Our question is this: which share of Zn replaced by Mg brings the lattice parameter c of Zn2HgSe3 (Imm2) to 5.9315 Å, to within 0.0040 Å? To find out, we run calculations with PBEsol in VASP 6.6.1. One practical point before we go on: calculations can be done only at 0, 25, 50, 75 and 100 %.

At 100 %, the first calculation gives 5.9720 Å. Here is what we know so far: the first run used the end of the range, and its value is too high. The remaining settings all lie on one side of it. Trying 50 % next, we get 5.9188 Å. The target is somewhere between the results at 50 % and 100 %. A run at 75 %, between them, gives 5.9290 Å. That is close enough to the target of 5.9315 Å, so the search stops here after three runs. Between the runs, the value should pass 5.9315 Å at about 76.5 %, if we interpolate.

Below you will find all of the runs above, listed in the order in which they were done.

```
share replaced (%)   c (Å)
100                 5.9720
50                  5.9188
75                  5.9290
```